The aim is to find which of 12 crystals of space group P4/mmm has an elastic constant C13 of 156.56 GPa, to within 5.00 GPa. The elastic constant C13 is calculated for one candidate at a time with MACE-MPA-0 in MACE.

Previously calculated values of the volume per atom are as follows for each candidate.

```
candidate   volume per atom (Å³)
NaPbO2                    14.144
RbLaRu2O6                 12.895
ZrPbSeO2                  19.756
Ba3Zr2TiO9                14.694
Hf2Ag2O5                  14.982
FeNi4Ir2Ge                12.363
NiCu2Ag                   13.211
Ni2SiGe                   12.760
Al2Ru                     16.779
BaCaSn2O6                 14.040
BaCa2PbS                  36.026
TiAlN2                     9.158
```

For crystals of space group P4/mmm, previous results suggest that the elastic constant C13 is mostly lower when the volume per atom is larger, and the candidates are chosen with this in mind.

1. The search starts with RbLaRu2O6, which gives 139.61 GPa.
2. Too low, so TiAlN2 is chosen next for its smaller volume per atom of 9.158 Å³. Its result is 155.21 GPa.

With this result the crystal sought has been found, and the search ends.